Finding a given defect formation energy among indium vacancies

Goal: a defect formation energy of 2.05 eV, within 0.30 eV, among 14 indium vacancies. Method PBEsol, program VASP 6.6.1, one crystal per run. Known values of outward shift of the neighbours from previous calculations, per candidate:

| candidate | crystal structure | defect | mean outward shift of neighbours (Å) |
|---|---|---|---|
| InAgTeS | R3m | In vacancy, cell of 27 atoms | 0.050 |
| ScAlIn2O6 | R3 | In vacancy (site 1 of 2), cell of 39 atoms | 0.191 |
| ScInCu2O4 | P-3m1 | In vacancy, cell of 31 atoms | 0.181 |
| In3Bi2Sb | Pmm2 | In vacancy (site 3 of 4), cell of 23 atoms | -0.057 |
| GaInO3 | R32 | In vacancy, cell of 39 atoms | 0.148 |
| GaIn2Cu3Se6 | P-4m2 | In vacancy, cell of 23 atoms | -0.194 |
| GaInCu2O4 | P-3m1 | In vacancy, cell of 31 atoms | 0.121 |
| Al3InSb2As2 | Pmm2 | In vacancy, cell of 31 atoms | -0.373 |
| YInO3 | R32 | In vacancy, cell of 29 atoms | 0.334 |
| In2Bi | P6_3/mmc | In vacancy (11-fold site), cell of 35 atoms | -0.060 |
| AlInSbAs | R3m | In vacancy, cell of 27 atoms | -0.267 |
| AlIn5N6 | P3m1 | In vacancy (site 4 of 5), cell of 35 atoms | 0.185 |
| AlIn6As5P2 | Cm | In vacancy (site 6 of 6), cell of 27 atoms | -0.388 |
| AlGaIn2Sb2As2 | Pmm2 | In vacancy, cell of 31 atoms | -0.412 |

Earlier results for indium vacancies show that a larger outward shift of the neighbours mostly goes with a higher defect formation energy. This guides the choice of candidates here.

1. The first candidate, the In vacancy in GaInO3, gives 7.94 eV.
2. Above target, so smaller outward shift of the neighbours next: the In vacancy in Al3InSb2As2, outward shift of the neighbours -0.373 Å, gives 2.08 eV.

This is the crystal sought. Search closed.